The task: find, among 12 crystals that contain indium, a crystal whose bulk modulus comes within 5 GPa of 189 GPa. SevenNet computes one candidate after the other with SevenNet-l3i5. From earlier calculations, the formation energy of each candidate is known. The values are as follows.

```
candidate          formation energy (eV/atom)
GaIn3As2N2 (Pm)                         0.068
In6As5P (P3m1)                         -0.230
In6As4PN (Pmm2)                        -0.122
Ga2InAs2P (P3m1)                       -0.289
Sc2GaInO6 (P-6m2)                      -2.532
Mg3AlInO6 (R3m)                        -2.496
GaInO3 (P6_3/mmc)                      -1.720
InAs (wurtzite)                        -0.239
Al2In4Sb3N3 (Cm)                       -0.001
InNi3 (I4/mmm)                         -0.077
La2ScInO6 (C2/m)                       -3.004
Sc3Al2InN6 (Cm)                        -1.242
```

The search draws on a trend in earlier results for crystals that contain indium. Those with a higher formation energy mostly show a lower bulk modulus.

The search starts with InNi3. Its bulk modulus is 152 GPa. To raise the value, we try Sc3Al2InN6, with a formation energy of -1.242 eV/atom, which is lower. It returns 192 GPa. The result meets the target of 189 GPa, so this crystal is the answer.